So for SiO2 (I-42d), we're looking for the biaxial strain in the (001) plane where the density comes out at 2.04 g/cm³, within 0.01 g/cm³. The runs are Tersoff, done in LAMMPS. The choices are -2, -1, 0, +1 and +2 %. Those are the only settings we can run.

Let's begin at 0 %. We get 2.09 g/cm³. The last value was too high. We know stretching a crystal usually lowers its density. That tells us the side to search. +1 % is next, and it gives 2.07 g/cm³. A linear estimate from the last two runs says about +2.5 %. Closest available is +2 %. It gives 2.05 g/cm³. That is inside the tolerance. We end the search after three runs.

This table collects the runs we just went through, in order.

| strain (%) | density (g/cm³) |
|---|---|
| 0 | 2.09 |
| 1 | 2.07 |
| 2 | 2.05 |